Looking for the biaxial strain in the (0001) plane that gives TiMn2 (P6_3/mmc) a volume per atom of 12.711 Å³ (within 0.030 Å³). Using PET-OMat-S in UPET. We can compute at -2, -1, 0, +1 and +2 % and at no other settings.

First calculation at 0 % gives 12.593 Å³. The result is too low. From physics, stretching a crystal usually gives it more volume. So the search goes to +2 %. It gives 12.865 Å³.

From a straight line through the last two results: about +0.9 %. Nearest setting, +1 %, gives 12.729 Å³. Close enough to 12.711 Å³. Search done after three runs.